The task was to find a crystal with a volume per atom of 11.96 Å³, within 0.20 Å³, among 12 crystals of four elements. Calculations used PBE+U in VASP 6.6.1, one crystal after another.

We already had the mean atomic mass of all candidates. Here it is.

| candidate | mean atomic mass (u) |
|---|---|
| NbFe3Co2O8 (C2) | 36 |
| RbCrAgO3 (Pnma) | 49 |
| NaNbFeO4 (P4_322) | 34 |
| V2MnPb3O9 (Cmcm) | 61 |
| LiHf2FeF11 (C2/m) | 42 |
| Li3TmV4O12 (P1) | 29 |
| Ba2SrMn2O7 (I4/mmm) | 49 |
| CaCrFeO4 (Pmmn) | 30 |
| K3Nb3Co2O12 (P-62m) | 35 |
| LiNi6Ag2F18 (P321) | 34 |
| KBa2V3O10 (P4/mmm) | 39 |
| SrV2P2O10 (Fdd2) | 27 |

The choice followed earlier results for crystals of four elements. In these, the volume per atom was mostly larger where the mean atomic mass was higher.

The search began with K3Nb3Co2O12, which gave 15.85 Å³.

This was too high. We picked SrV2P2O10, with a lower mean atomic mass of 27 u. The result was 11.93 Å³.

With 11.93 Å³, SrV2P2O10 was close enough to 11.96 Å³. The search used two runs.